Searching crystals of space group P2_1/c for a set shear modulus

We searched 10 crystals of space group P2_1/c for a shear modulus of 20.65 GPa within 3.00 GPa, running SevenNet-l3i5+D3(BJ) in SevenNet 0.13.0 on one candidate at a time. Each candidate's formation energy, taken from earlier calculations, is given in the table.

```json
[
  {"candidate": "S3Cl2", "formation energy (eV/atom)": -0.2088},
  {"candidate": "LiCdN", "formation energy (eV/atom)": -0.0177},
  {"candidate": "Se3Cl2", "formation energy (eV/atom)": -0.2308},
  {"candidate": "KAuO2", "formation energy (eV/atom)": -0.7226},
  {"candidate": "ZrHfO4", "formation energy (eV/atom)": -3.4590},
  {"candidate": "BaLa2HfO6", "formation energy (eV/atom)": -3.3771},
  {"candidate": "Ca2HfSnO6", "formation energy (eV/atom)": -2.9461},
  {"candidate": "SrSnO2", "formation energy (eV/atom)": -2.1172},
  {"candidate": "LiZnN", "formation energy (eV/atom)": -0.3095},
  {"candidate": "HfO2", "formation energy (eV/atom)": -3.6256}
]
```

Earlier results for crystals of space group P2_1/c showed that those with a higher formation energy mostly had a lower shear modulus, and this guided the choice.

1. The shear modulus of S3Cl2, the first candidate, was 7.92 GPa.
2. To bring the value up, we picked KAuO2, with a lower formation energy of -0.7226 eV/atom, and obtained 21.39 GPa.

This crystal was the one sought, which ended the search.